Using PBEsol+D3(BJ) in GPAW, we look for the pressure that brings the volume per atom of Cu3Au (Cu3Au type) to 11.87 Å³, with a tolerance of 0.05 Å³. The available settings are limited to 0, 5, 10, 15 and 20 GPa.

Starting at 5 GPa, the result is 12.13 Å³.

Our current value is too high, and pressure lowers the volume per atom. The search therefore moves to 10 GPa, which gives 11.87 Å³.

This is close enough to the target, and no further runs are needed.